For AlBN2 (P3m1), the share of Al replaced by Sc giving a lattice parameter a of 3.05 Å, to within 0.01 Å, was sought through a series of calculations with PBEsol in SIESTA. Calculations could be carried out only at 0, 33.3, 66.7 and 100 %.

The search began at 33.3 %, where the calculation gave 2.93 Å.

The result was too low, and by itself it could not show the direction to take. A run at 0 % followed and gave 2.85 Å.

Since the value had moved away from the target, 100 %, on the other side, was tried next and gave 3.04 Å.

The target of 3.05 Å was thereby met within the tolerance, and the search ended after three runs.

A record of all runs, kept in the order in which they were made, follows.

| share replaced (%) | a (Å) |
|---|---|
| 33.3 | 2.93 |
| 0 | 2.85 |
| 100 | 3.04 |